Progress on matching a set minimum direct gap among crystals of three elements

We set out to find which of 14 crystals of three elements has a minimum direct gap of 3.25 eV, within 0.20 eV, calculating the minimum direct gap with r2SCAN in VASP 6.6.1 for one candidate at a time. All calculations start from structures that had previously been relaxed with PBE.

For each candidate we already had the mean atomic mass, as shown in the following table.

| candidate | structure | mean atomic mass (u) |
|---|---|---|
| CsNaF2 | R-3m | 48 |
| Cs2HgO2 | I4/mmm | 100 |
| Ba3BiN | P6_3/mmc | 127 |
| NaBiO2 | P4mm | 66 |
| Cs3PBr6 | Fm-3m | 91 |
| TlSbTe2 | R-3m | 145 |
| Ba2ZnBi2 | Ibam | 152 |
| Li2CS3 | C2/m | 20 |
| PbTiO3 | R3m | 61 |
| SnCO4 | I-4 | 32 |
| TaVSe5 | Pmn2_1 | 90 |
| YScO3 | R3c | 36 |
| ZrGeO3 | Amm2 | 42 |
| SnSiO4 | Pmmm | 35 |

Since earlier work on crystals of three elements found that a higher mean atomic mass usually accompanies a smaller minimum direct gap, the candidates were chosen with this in mind.

The first candidate was Ba3BiN, whose minimum direct gap came out as 1.02 eV. Since the value lay below the target, the next candidate was NaBiO2, which has a lower mean atomic mass of 66 u, and its calculation returned 1.79 eV. As that fell short of the target, SnCO4 followed, a crystal with a lower mean atomic mass (32 u), and it gave 3.69 eV. A linear estimate from the latest two points places the target at a mean atomic mass of about 40 u, and ZrGeO3, whose mean atomic mass of 42 u is closest among those left, gave 3.35 eV. With this result the sought crystal had been found, and no further candidates were examined.